Strain along [0001] under uniaxial stress as a means of setting the volume per atom of ZnCdSeS (P3m1)

The aim is to identify the strain along [0001] under uniaxial stress for which ZnCdSeS (P3m1) exhibits a volume per atom of 24.64 Å³ within 0.02 Å³. The calculations employ PET-OMat-S as implemented in UPET. The set of settings at which runs were possible comprises -2.4, -1.6, -0.8 and 0 % and no others.

We begin at -2.4 %, which gives 24.61 Å³. The value obtained so far is too low. Since stretching a crystal usually gives it more volume, the next run used -1.6 %, which gave 24.69 Å³. With the target of 24.64 Å³ falling between the results for -2.4 % and -1.6 %, and no further setting available between them, the search ends without a result inside the tolerance. The nearest value, 24.61 Å³, is obtained for -2.4 %. By linear interpolation, the target would correspond to approximately -2.10 %.